The aim was to find, among 9 crystals of space group Pnc2, a crystal whose minimum direct gap is 1.400 eV to within 0.040 eV. Each candidate was calculated separately using PBEsol in Quantum ESPRESSO 7.5.

Earlier calculations provide the formation energy for every candidate, as shown in the following table.

| candidate | formation energy (eV/atom) |
|---|---|
| ZrTiO4 | -3.3096 |
| ZrHfO4 | -3.5620 |
| HfSnO4 | -2.6669 |
| ScTaO4 | -3.2646 |
| Y2TaNbO8 | -3.1138 |
| GeSnO4 | -1.6985 |
| Sc2TaNbO8 | -3.1511 |
| SnSiO4 | -2.1463 |
| TaNbAl2O8 | -2.9493 |

The choice of the next candidate is guided by earlier results for crystals of space group Pnc2, in which a higher formation energy mostly coincided with a smaller minimum direct gap. Starting with TaNbAl2O8, the result is 3.051 eV. Since the result is above the target, I chose a crystal with a higher formation energy, namely GeSnO4 (-1.6985 eV/atom), which gave 1.416 eV. This crystal is therefore the one that was sought.